# MoC (P6_3/mmc): finding the pressure that gives the wanted lattice parameter a

We want the lattice parameter a of MoC (P6_3/mmc) to be 2.858 Å, give or take 0.002 Å. The setting we change is the pressure. Each run is an LDA calculation in SIESTA. The calculations can be done at 0, 4, 8 and 12 GPa. No other settings are available.

The first run, at 4 GPa, gives 2.869 Å.

With the value too high, we look to what we know: pressure usually shortens the lattice parameters. This points to 8 GPa, which gives 2.859 Å. Good, that is within the tolerance. No more runs are needed.